Which of 10 crystals of space group R3 reaches an effective hole mass of 0.78 mₑ within 0.09 mₑ? I address this with PBEsol calculations in VASP 6.6.1, one candidate after another.

The table gives the band gap of every candidate, as obtained in earlier calculations.

```
candidate       band gap (eV)
ScAlGa2Se6               0.74
Ba3Al3SiGe2H3            0.65
ZrZn2SiO6                3.47
In3SbO6                  1.32
ZnCd5Se4S2               0.78
ZnCdGeSnO6               1.46
Au6AsPS6                 1.37
Zn2Cd2Ge3SnO12           1.63
TiMn2SnO6                0.63
Y2GaN3                   1.58
```

Among crystals of space group R3, a larger band gap has mostly gone with a larger effective hole mass in earlier results, and I rely on this to choose among the candidates.

I start with ZrZn2SiO6, whose effective hole mass comes out as 2.96 mₑ.

The value lies above the target, so I select Y2GaN3, with a smaller band gap of 1.58 eV. I find 0.74 mₑ.

I therefore take this crystal as the one I was looking for, since its result meets the target within the tolerance. In total I made two runs.